The task is to find which of 8 crystals that contain gallium has a band gap of 1.7 eV, within 0.1 eV. The band gap is calculated for one candidate at a time with optB88-vdW in SIESTA. Before these calculations, all structures had been relaxed with PBE. Each candidate's mean atomic mass is available in advance and appears in the table below.

| candidate | structure | mean atomic mass (u) |
|---|---|---|
| AlGa2P3 | C222_1 | 43.2 |
| ScAl2Ga3N6 | Cm | 32.7 |
| GaIr2Pb | P-6m2 | 165.3 |
| Sc2AlGaO6 | Cm | 28.3 |
| AlGa3In2P6 | Pm | 54.3 |
| GaIn2As2P | P3m1 | 80.0 |
| GaAlN2 | I-42d | 31.2 |
| Ga3InO6 | R3 | 42.0 |

The choice of candidate follows a trend from earlier results for crystals that contain gallium: where the mean atomic mass is higher, the band gap is mostly smaller. The search starts with GaIn2As2P, which gives 0.0 eV. The result is too low, so the next candidate has a lower mean atomic mass: Sc2AlGaO6, with 28.3 u. It gives 2.7 eV. Linear estimate from the last two results: a mean atomic mass of about 47.4 u. Nearest candidate left: AlGa2P3, with 43.2 u, giving 1.7 eV. With this value inside the tolerance, the crystal is the one sought, and the workflow finishes after three runs.